Target: a minimum direct gap of 0.7 eV, within 0.1 eV, among 9 crystals that contain bromine. Each candidate is calculated in turn with PBE+D4 in VASP. The candidates and their formation energy, taken from earlier calculations:

| candidate | formation energy (eV/atom) |
|---|---|
| Ag3Br2Cl (P-3m1) | -0.470 |
| CaCdBr4 (P2/m) | -1.699 |
| Zn2BrCl3 (P3m1) | -1.156 |
| Cd2BrCl3 (P3m1) | -1.167 |
| Mg2BrCl3 (P3m1) | -1.965 |
| Ca2BrCl3 (P3m1) | -2.514 |
| Li6Br3N (Fm-3m) | -1.184 |
| NaBr (rock salt) | -1.749 |
| Cu6Br3N (Fm-3m) | 0.224 |

Previous results for crystals that contain bromine indicate that a higher formation energy mostly comes with a smaller minimum direct gap. Candidates were chosen with this in mind. Cd2BrCl3 is calculated first. Its minimum direct gap comes out as 2.9 eV. Too high. Next comes Cu6Br3N, whose formation energy is higher (0.224 eV/atom). Result: 0.6 eV. The target of 0.7 eV is met by this crystal. The search is complete after two runs.